### Finding the biaxial strain in the (001) plane that gives Cd6Te3SeS2 (Cm) the wanted strain normal to the plane

The target is a strain normal to the plane of 0.85 % for Cd6Te3SeS2 (Cm), within 0.20 %, and the setting to be found is the biaxial strain in the (001) plane. All runs use Stillinger-Weber in LAMMPS. Calculations can be run only at the following settings: -2, -1, +1 and +2 %.

The search begins at +1 %. The result is −0.78 %. With the result too low, the choice of the next setting follows from the fact that a crystal that is stretched in a plane usually gets thinner across it. Running −1 % gives 0.79 %. With this result inside the tolerance, the search for 0.85 % is complete after two runs.